# Selecting from crystals of space group I-4m2 that contain sulfur by maximum zone-centre phonon frequency without LO shift

Which of 15 crystals of space group I-4m2 that contain sulfur has a maximum zone-centre phonon frequency without LO shift of 515 cm⁻¹, within 10 cm⁻¹? To answer this, we calculate the maximum zone-centre phonon frequency without LO shift with PET-OMat-S in UPET 0.3.1, one candidate at a time.

The table below lists the bulk modulus of each candidate, taken from earlier calculations.

\begin{tabular}{lr}
\hline
candidate & bulk modulus (GPa) \\
\hline
Hg5Te2S3 & 42.12 \\
Be4CdSe3S2 & 72.39 \\
Mg2HgSe2S & 46.69 \\
Cd5Te2S3 & 44.29 \\
Mg5TeS4 & 48.70 \\
Mg5Se3S2 & 48.99 \\
MgZn2Se2S & 55.32 \\
Al2CuAsS2 & 74.77 \\
Mg5TeSe2S2 & 45.21 \\
Mg2Cd3TeS4 & 49.00 \\
Hg3SeS2 & 46.32 \\
Be2Cd3TeS4 & 60.55 \\
Hg5TeSe2S2 & 41.94 \\
Zn2CdSe2S & 54.41 \\
Mg3Se2S & 47.95 \\
\hline
\end{tabular}

Among crystals of space group I-4m2 that contain sulfur, earlier results show a general pattern: where the bulk modulus is higher, the maximum zone-centre phonon frequency without LO shift is mostly higher as well. This helps guide the search.

1. The search starts with Be4CdSe3S2, which gives 600 cm⁻¹.
2. This is above the target. A lower bulk modulus should help. Be2Cd3TeS4 has a bulk modulus of 60.55 GPa, and its result is 517 cm⁻¹.

This crystal therefore meets the target, and the search stops after two runs.